We want to find the biaxial strain in the (11-20) plane at which Mg2ZnO3 (P-3m1) has a mean nearest-neighbour distance of 2.1100 Å, allowing a tolerance of 0.0006 Å. The calculations use PBEsol in VASP. We were able to run the calculations at -1, -0.5, 0, +0.5 and +1 %, and at no other settings.

We begin at -1 %, which yields 2.0864 Å. Because stretching a crystal usually moves its atoms apart, a result that is too low tells us which side of the range to try next. We therefore choose 0 % and obtain 2.1062 Å.

The change was in the right direction but too small, so we go on to +1 % and obtain 2.1116 Å. A straight line through the last two runs reaches the target at about +0.70 %. The nearest available setting is +0.5 %, which gives 2.1088 Å. The search ends without a setting inside the tolerance. The target of 2.1100 Å falls between the results for +0.5 % and +1 %, which are adjacent among the available settings, yet both miss it. +0.5 % comes closest, with 2.1088 Å. Interpolating linearly between the two gives an estimate of about +0.71 %.